**Selection from crystals that contain antimony by density**

The density is to be calculated, candidate by candidate, for 12 crystals that contain antimony until one matches 1.97 g/cm³ within 0.20 g/cm³. All runs use MACE-MPA-0 in MACE. Each candidate's mean atomic mass, known in advance, is given in the table.

```
candidate,mean atomic mass (u)
Ag6SbPS6 (R3),70.9
AlIn2Sb2N (I-4m2),85.7
Y3SbC (Pm-3m),80.1
AlSb2P3 (P-6m2),60.6
InBiSbAs (R3m),130.1
Bi5Sb3 (R3m),176.3
TaBiSb2O10 (Pm),56.7
Al2Ni6BiSb (Pmm2),73.7
Na2NbSbO6 (P4/mmm),35.7
Na4Mg4SbP3 (Cm),33.7
Li3SbS3 (R-3),34.1
KSb2 (cubic Laves),94.2
```

Prior data on crystals that contain antimony link a higher mean atomic mass with a higher density in most cases. This relation directs the search.

The first candidate is Al2Ni6BiSb, with a density of 8.06 g/cm³. The result exceeds the target. We turn to Li3SbS3, whose mean atomic mass is lower at 34.1 u, and obtain 2.73 g/cm³. Too high: the next candidate needs a lower mean atomic mass. Na4Mg4SbP3, at 33.7 u, yields 2.07 g/cm³. This is the crystal sought, and the search ends after three runs.